# Search of crystals that contain vanadium for a crystal of given density

This brief looks among 10 crystals that contain vanadium for one with a density of 5.381 g/cm³, with a tolerance of 0.200 g/cm³. Runs use PET-OMAD-S in UPET 0.3.1, one candidate at a time. The table shows the mean atomic mass, which is known for all candidates.

| candidate | structure | mean atomic mass (u) |
|---|---|---|
| Ti2NbVSi4 | Pmmm | 43.99 |
| ZrHfV4 | Cm | 78.91 |
| VMoS5 | I4mm | 43.88 |
| TiV4Si3 | I4/mcm | 41.99 |
| TiVSi4 | F222 | 35.19 |
| NbVS4 | Cmmm | 45.35 |
| HfTi2VSi8 | Pm | 45.82 |
| HfNb2VN4 | P2/m | 58.91 |
| VAuO2 | R-3m | 69.98 |
| VWMo2Si8 | I-4m2 | 54.28 |

Among crystals that contain vanadium, a higher mean atomic mass has mostly gone with a higher density in earlier results. This guides which candidate I try next.

I start with VWMo2Si8, which gives 6.869 g/cm³.

Above the target, so the next candidate should have a lower mean atomic mass. NbVS4, at 45.35 u, gives 4.167 g/cm³.

A linear estimate places the target at about 49.36 u in mean atomic mass. Among the remaining crystals, HfTi2VSi8 (45.82 u) is nearest. Its result is 5.381 g/cm³.

It matches the target of 5.381 g/cm³, and I stop after three runs.